At which biaxial strain in the (0001) plane does the mean nearest-neighbour distance of Mg4TeSe3 (R3m) reach 2.6394 Å, within 0.0009 Å? Calculations with RPBE in VASP answer the question. Calculations are available only at -3, -2, -1 and 0 %.

The first run, at 0 %, gives 2.6434 Å.

The value found up to this point is too high. Stretching a crystal usually moves its atoms apart, so the search moves to −1 %, where the result is 2.6390 Å. This meets the target of 2.6394 Å within the tolerance, which ends the search.